Searching crystals of space group P3m1 that contain manganese for a given net spin moment per atom

The task is to find, among 12 crystals of space group P3m1 that contain manganese, a crystal with a net spin moment per atom of 0.33 μB within 0.04 μB. We use PBEsol in the unnamed code and treat the candidates one by one. For each candidate, the mean nearest-neighbour distance is already known from previous calculations. The table collects these values.

```json
[
  {"candidate": "MnZn5Cd2O8", "mean nearest-neighbour distance (Å)": 2.0003},
  {"candidate": "Mn3PtRu2Sb3", "mean nearest-neighbour distance (Å)": 2.5872},
  {"candidate": "MnCo5Ni4", "mean nearest-neighbour distance (Å)": 2.4227},
  {"candidate": "Mg3MnZn2O6", "mean nearest-neighbour distance (Å)": 1.9820},
  {"candidate": "MnFeCo", "mean nearest-neighbour distance (Å)": 2.3994},
  {"candidate": "MnFe3Co10", "mean nearest-neighbour distance (Å)": 2.4247},
  {"candidate": "MnFeCo4Ni2", "mean nearest-neighbour distance (Å)": 2.4187},
  {"candidate": "Mn3Au2PtSb3", "mean nearest-neighbour distance (Å)": 2.6920},
  {"candidate": "Mn3Ni2PtSb3", "mean nearest-neighbour distance (Å)": 2.5227},
  {"candidate": "Mn2CdHgS4", "mean nearest-neighbour distance (Å)": 2.4347},
  {"candidate": "LiMnSO", "mean nearest-neighbour distance (Å)": 2.1159},
  {"candidate": "Zr3HfMn8", "mean nearest-neighbour distance (Å)": 2.5496}
]
```

Earlier calculations on crystals of space group P3m1 that contain manganese reveal a trend: the crystals with a larger mean nearest-neighbour distance mostly show a larger net spin moment per atom as well. The search follows this trend.

We begin with MnFeCo4Ni2, which gives 1.05 μB. Since the result exceeds the target, the next candidate has a smaller mean nearest-neighbour distance. We take LiMnSO (2.1159 Å) and find 0.53 μB. A straight line through the last two results puts the target at a mean nearest-neighbour distance of about 1.9994 Å. Among the remaining candidates, MnZn5Cd2O8 comes nearest (2.0003 Å), and it gives 0.30 μB. The result meets the target of 0.33 μB, so this crystal is the one sought.